### The band gap across films that contain scandium: a search for a set value

This search looks for a crystal with a band gap of 0.857 eV, within 0.060 eV, among 13 films that contain scandium. Each candidate is calculated separately with PBEsol as implemented in Quantum ESPRESSO.

The candidates and their mean nearest-neighbour distance, known from earlier calculations, are as follows.

```
candidate        crystal structure                    film  mean nearest-neighbour distance (Å)
YScO3(100)                    C2/m                  17.5 Å                                 2.11
Sc3AlN4(010)                P2_1/m                   6.2 Å                                 1.99
LaSc3In2(10-10)                  –  9 Å, La at the surface                                 2.97
Sc5GaN6(010)                  C2/m                   9.4 Å                                 2.07
Sc2In(10-10)              P6_3/mmc                   4.3 Å                                 2.92
ScAg(110)                CsCl type                  12.0 Å                                 2.86
Sc3InN4(100)                I4/mmm                   4.5 Å                                 2.15
YScIn2N4(110)                    –   9 Å, Y at the surface                                 2.25
ScVAl2(110)                   Pmmm                   6.9 Å                                 2.63
Sc2SeSO(11-20)              P6_3mc                   5.3 Å                                 2.24
CaScTlN2(11-20)                R3m                   5.1 Å                                 2.13
Sc3In2N5(100)                 C2/m                  14.0 Å                                 2.14
Sc2AlIn2N5(100)               C2/m                  18.3 Å                                 2.14
```

Among films that contain scandium, a larger mean nearest-neighbour distance has in earlier results mostly gone with a smaller band gap, and the choice is made accordingly.

Starting with YScIn2N4(110), the calculated band gap is 0.000 eV.

This is below the target, so a crystal with a smaller mean nearest-neighbour distance is taken next: Sc3AlN4(010), with a mean nearest-neighbour distance of 1.99 Å. It gives 1.107 eV.

The last two results, taken on a straight line, reach the target at a mean nearest-neighbour distance of approximately 2.05 Å. The candidate closest to this value is Sc5GaN6(010) (2.07 Å), for which the result is 0.822 eV.

This meets the target within the tolerance, and the crystal sought is thus identified.